**Determination of the share of Ga replaced by Al that sets the lattice parameter a of GaBAsN (P-6m2)**

To find the share of Ga replaced by Al giving GaBAsN (P-6m2) a lattice parameter a of 3.278 Å (tolerance 0.002 Å), a series of PBE+D3(BJ) calculations was run in Quantum ESPRESSO 7.5. Settings other than 0, 33.3, 66.7 and 100 % cannot be run.

A first calculation at 0 % yields 3.291 Å. The first run used a setting at one end of the range, and its result was too high. Only settings on one side of it remain, so 33.3 % is run next. It gives 3.279 Å. The deviation from the target is within the tolerance, which ends the search.